Problem: which of 13 crystals of space group Cm has a minimum direct gap of 4.310 eV, within 0.100 eV? I calculate the minimum direct gap with PBE0@PBE in GPAW 26.7.0, one candidate at a time. The geometries come from a prior relaxation with PBEsol. For every candidate the mean atomic mass is known beforehand:

```
candidate    mean atomic mass (u)
HfSiGeN4                    47.89
Cs2BrClO6                   47.72
ZrHfW2N4O4                  63.12
Al2Ga4As5P                  61.54
AlGaInAs3                   72.72
Mg3Pb3Se2S4                 81.72
Mg5HgTe5S                   82.68
Al2InBN4                    29.45
MgZnSe2                     61.91
MgAl4SnN6                   27.92
Mg2Zn2Te3S                  74.28
MgAl4GeN6                   24.08
Al2GaSb2As                  73.69
```

Earlier results for crystals of space group Cm show that those with a higher mean atomic mass mostly have a smaller minimum direct gap. I use this to choose the next candidate. First I calculate AlGaInAs3: 1.929 eV. Too low. I move to a lower mean atomic mass and choose Al2InBN4 (29.45 u), which gives 3.665 eV. Since that falls short, I pick MgAl4GeN6, with the lower mean atomic mass of 24.08 u. Its result is 5.292 eV. A linear estimate from the last two results gives a mean atomic mass of about 27.32 u. The closest remaining candidate is MgAl4SnN6 (27.92 u), which yields 4.380 eV. This crystal meets the requirement, and the search ends.